Which of the 11 films with (11-20) faces has a surface energy of 0.5 J/m², give or take 0.1 J/m²? I checked one candidate at a time with SevenNet-l3i5 calculations in SevenNet.

Earlier calculations already give the mean nearest-neighbour distance of every candidate, listed below.

```
candidate	crystal structure	film	mean nearest-neighbour distance (Å)
Ga2InAs3(11-20)	P3m1	8.3 Å	2.4939
AlCuO2(11-20)	P6_3/mmc	5.7 Å	1.8225
Zn2CdSe2S(11-20)	P3m1	4.0 Å	2.3796
Ga2InSb2As(11-20)	P3m1	8.8 Å	2.6038
Si2GeC(11-20)	R3m	5.2 Å	2.0107
AlGaBi2(11-20)	P3m1	8.9 Å	2.7349
Al3Ni(11-20)	R-3m	7.2 Å	2.4842
Fe(11-20)	hcp	6.1 Å	2.2978
ZnPbPN(11-20)	P3m1	5.7 Å	2.1341
Cd5Se4S(11-20)	R3m	4.3 Å	2.5615
MnCoN2(11-20)	R3m	4.5 Å	1.7774
```

For films with (11-20) faces, previous results suggest that the mean nearest-neighbour distance and the surface energy mostly move in opposite directions. Candidates with a larger mean nearest-neighbour distance should therefore have a lower surface energy, and I chose on that basis.

Si2GeC(11-20) came first and gave 0.8 J/m². That is too high, so the next candidate needed a larger mean nearest-neighbour distance: ZnPbPN(11-20), with 2.1341 Å. It gave 0.4 J/m². Since this is within the tolerance, this crystal is the answer, found after two runs.